Finding the pressure that gives Al4CuRh (P4/mmm) a chosen density

Wanted is the pressure at which the density of Al4CuRh (P4/mmm) comes to 4.94 g/cm³, give or take 0.02 g/cm³. The answer comes from calculations with PBEsol in CP2K 2026.2. Runs are possible only at 0, 3, 6, 9 and 12 GPa.

The search begins at 0 GPa, which gives 4.58 g/cm³. So far the value is too low. It is known that pressure raises the density. This points to 3 GPa as the next setting. The result is 4.71 g/cm³.

A straight line through the last two runs reaches the target near 8.3 GPa. The nearest available setting is 9 GPa, which gives 4.93 g/cm³. This lies within the tolerance. The search ends after three runs.